### Searching films that contain indium for a given ionisation energy

One of 15 films that contain indium is to be found whose ionisation energy is 5.29 eV, to within 0.07 eV. PW91 calculations in GPAW 26.7.0 treat one candidate at a time. All calculations use structures relaxed earlier with PBE.

Known band gaps of the candidates, from earlier calculations:

```
candidate	crystal structure	film	band gap (eV)
InN(11-20)	wurtzite	5.4 Å	0.38
GaInAsP(010)	Pmc2_1	7.2 Å	1.08
AlGaInAs3(010)	–	10 Å, As at the surface	0.82
In2BiSb(11-20)	R3m	9.5 Å	0.46
GaInSbAs(11-20)	P3m1	6.5 Å	0.48
Al4InN5(10-10)	–	14 Å, In at the surface	0.71
Al5Ga5In5As9P6(010)	–	10 Å, P at the surface	0.83
Ga5InAs3P3(10-10)	P31m	12.0 Å	1.27
InSb(110)	zinc blende	9.4 Å	0.76
GaInS3(11-20)	R3c	6.4 Å	1.12
In2AsP(11-20)	R3m	8.6 Å	0.97
GaIn2As2P(100)	Imm2	8.4 Å	0.98
InP(110)	–	8 Å, P at the surface	1.19
NbInO4(001)	P2/c	10.4 Å	2.38
GaInSb2(11-20)	R3m	11.4 Å	0.46
```

The choice uses a trend from earlier results for films that contain indium: where the band gap is larger, the ionisation energy is mostly higher.

First candidate: GaInSbAs(11-20), with 4.83 eV. The value falls short of the target, so the choice moves to a larger band gap. Al5Ga5In5As9P6(010) (0.83 eV) gives 5.15 eV. By a straight line through the last two points, the target lies near a band gap of 0.98 eV. GaIn2As2P(100), with 0.98 eV, comes closest and gives 5.04 eV. GaIn2As2P(100) moved the result away from the target, against the rule of thumb. So band gap is not all that counts. The search continues. To raise the result, the next crystal has a larger band gap: InP(110), 1.19 eV, giving 5.29 eV. That is the crystal we were looking for, found after four runs.